### Screening crystals that contain gallium for a target minimum direct gap

Out of 12 crystals that contain gallium, I want one whose minimum direct gap comes to 0.74 eV within 0.07 eV. The calculations use PBE in Quantum ESPRESSO, and I do them for one candidate at a time. From earlier calculations I already have the formation energy of every candidate. They are listed here.

```
candidate          formation energy (eV/atom)
AlGaAg2O4 (P-6m2)                      -1.568
Zn3Ga2O6 (R3m)                         -1.566
Al2Ga2BP5 (R3m)                        -0.346
AlGa6P7 (R3m)                          -0.458
Al2GaBAs4 (Pm)                         -0.198
Al2Ga3As3P2 (R3m)                      -0.448
LaGa2BiO6 (R32)                        -2.030
ZnGa4CdO8 (C2/m)                       -1.580
Ga5AsP4 (Cm)                           -0.411
Sc2Al3GaN6 (C2/m)                      -1.103
Sc2AlGaIn2N6 (Pm)                      -0.660
GaBiO3 (R-3c)                          -1.410
```

Earlier results for crystals that contain gallium show that those with a higher formation energy mostly have a smaller minimum direct gap. This relation guides the choice among the candidates.

Starting with Sc2Al3GaN6, I obtain a minimum direct gap of 1.80 eV. Above the target, so next comes Al2GaBAs4, whose formation energy is higher at -0.198 eV/atom. It gives 0.42 eV. From the last two runs, a straight line reaches the target at a formation energy of about -0.408 eV/atom. I took Ga5AsP4 (-0.411 eV/atom), the nearest one left, and got 1.22 eV. A linear estimate from the last two results points to a formation energy near -0.283 eV/atom. The closest remaining crystal is Al2Ga2BP5, at -0.346 eV/atom, which gives 0.78 eV. This crystal meets the criterion, so I stopped after four runs.